The task is to find the strain along [0001] under uniaxial stress that gives GaAl3N4 (P3m1) a maximum zone-centre phonon frequency without LO shift of 801 cm⁻¹, to within 1 cm⁻¹. The runs use PBEsol in VASP. Calculations are available only at the following settings: -1.6, -0.8, 0, +0.8 and +1.6 %.

We start at 0 % and obtain 806 cm⁻¹. The result exceeds the target. A second run at +1.6 %, needed to find the direction, yields 794 cm⁻¹. The last two runs, joined by a straight line, point to about +0.67 %. The run at +0.8 %, the nearest setting, gives 800 cm⁻¹. The search is complete, since the result now meets the target of 801 cm⁻¹ within the tolerance. It used three runs.